### Effect of biaxial strain in the (0001) plane on the mean nearest-neighbour distance of Si3Ge3N8 (R3)

Calculations with PBE, performed in Quantum ESPRESSO 7.5, are used to determine the biaxial strain in the (0001) plane at which Si3Ge3N8 (R3) attains a mean nearest-neighbour distance of 1.7661 Å, within 0.0009 Å. No settings other than -1, -0.5, 0, +0.5 and +1 % are accessible to calculation.

At 0 %, the first run yields 1.7755 Å. At this stage the result was too high. It is known that stretching a crystal usually moves its atoms apart. Accordingly, the search moved to −0.5 %, where the calculated value was 1.7710 Å. A linear estimate from the last two runs places the target near −1.04 %. The closest available setting is −1 %, which gives 1.7666 Å. As this is within the tolerance of the target value, no further runs were made. The search required three runs.

The table below lists each run in the sequence in which it was performed.

| strain (%) | mean nearest-neighbour distance (Å) |
|---|---|
| 0 | 1.7755 |
| −0.5 | 1.7710 |
| −1 | 1.7666 |